Among 9 crystals of space group Imm2 that contain phosphorus, the search is for one with a band gap of 0.209 eV within 0.030 eV, using LDA calculations in Quantum ESPRESSO, one candidate at a time. All calculations start from structures previously relaxed with PBEsol. Already known for all candidates, the mean atomic mass is listed below.

```
candidate,mean atomic mass (u)
Ga2InAsP2,65
Al3P2N,26
AlSb2P3,61
Al3As2P,44
AlGa2InAsP3,56
Al3SbP2,44
TaNbAsP,95
AlIn2SbP2,73
GaIn4As4P,86
```

In earlier results for crystals of space group Imm2 that contain phosphorus, the band gap is mostly smaller where the mean atomic mass is higher. This is used to choose the next candidate.

First in line is TaNbAsP, whose band gap is 0.000 eV.

The value lies below the target, so the search turns to a lower mean atomic mass and takes GaIn4As4P, at 86 u. This gives 0.000 eV.

This is too low, so a crystal with a lower mean atomic mass is next: AlIn2SbP2, with 73 u. It gives 0.223 eV.

Here the search stops, since this crystal meets the target within the tolerance.